Matching a prescribed transverse speed of sound within crystals that contain vanadium

This section identifies which of 15 crystals that contain vanadium has a transverse speed of sound of 5.81 km/s, within 0.10 km/s. The transverse speed of sound is calculated for one candidate at a time with PET-MAD-S 1.6 in UPET.

The table below lists the candidates together with their known mean atomic mass.

| candidate | mean atomic mass (u) |
|---|---|
| Ta2VB6 (R-3m) | 53.1 |
| Ta5VC6 (C2/m) | 85.6 |
| VWSi2C4 (P3m1) | 42.4 |
| TaNbVC3 (P-3m1) | 60.1 |
| Ti3VC4 (I4/mmm) | 30.3 |
| TiVMoSi6 (P2) | 40.4 |
| TaVC2 (P-6) | 64.0 |
| Ti3VB4 (Pm) | 29.7 |
| Na2VBiO6 (R3) | 40.2 |
| VInSi2O8 (I-4m2) | 29.2 |
| HfTiV4H8 (I-4) | 31.3 |
| HfTiVN3 (P3m1) | 53.2 |
| Zr2VCN2 (P3m1) | 45.6 |
| VWCN (R3m) | 65.2 |
| TaVSe5 (P-1) | 89.5 |

Earlier results for crystals that contain vanadium show that those with a higher mean atomic mass mostly have a lower transverse speed of sound. This trend guides the choice of candidates.

The search begins with VWSi2C4, whose transverse speed of sound comes out as 4.02 km/s.

The value lies below the target. The search therefore moves to Ti3VB4, with a lower mean atomic mass of 29.7 u, and obtains 5.92 km/s.

Following a straight line through the two most recent results leads to a mean atomic mass near 30.4 u. The next candidate is therefore Ti3VC4, at 30.3 u, giving 5.77 km/s.

This crystal thus meets the target of 5.81 km/s within the tolerance and ends the search after three runs.